The question was at which pressure the Debye temperature of PbSe (rock salt) reached 210.8 K, within 0.7 K. We answered it with PBEsol calculations in Quantum ESPRESSO. The answer had to come from runs at 0, 2, 4 and 6 GPa. Those were the only settings allowed.

The first run was at 0 GPa. It gave 207.0 K. The first run had used the setting at one end of the range. Its result was too low. Only settings on one side were left. The next was 4 GPa. It gave 216.2 K. Fitting a straight line to the last two points gave about 1.7 GPa. At 2 GPa, the nearest available setting, the value was 211.2 K. That fell within the tolerance. No further run was needed.